**Searching for a wanted Young's modulus across crystals that contain silicon**

Which of these 9 crystals that contain silicon has a Young's modulus of 142 GPa, to within 9 GPa? To find out, we calculate the Young's modulus for one candidate at a time, using PBEsol in VASP.

Before we begin, it helps to look at the volume per atom of each candidate. The values come from earlier calculations and are shown below.

```
candidate	volume per atom (Å³)
CoSiGe (P4/nmm)	13.521
LuYSi2O7 (C2)	12.616
Si7Sn (Pmm2)	21.563
Si3As4 (P-43m)	21.169
LaTaSiGeO8 (I-4m2)	12.235
SiGe2SnO8 (P-1)	9.663
Si7PbC8 (Pm)	11.169
Si3Ge2C3 (Fmm2)	13.159
CaLi4MgSi2 (R3m)	18.264
```

Earlier results for crystals that contain silicon show that those with a larger volume per atom mostly have a lower Young's modulus. We can use this to guide our choice among the candidates.

To begin, we calculate Si7PbC8 and obtain a Young's modulus of 371 GPa.

The result is above the target. Moving to a larger volume per atom leads to Si7Sn, whose volume per atom is 21.563 Å³. The calculation gives 133 GPa.

Because this result is within the tolerance, this crystal is the one we were looking for.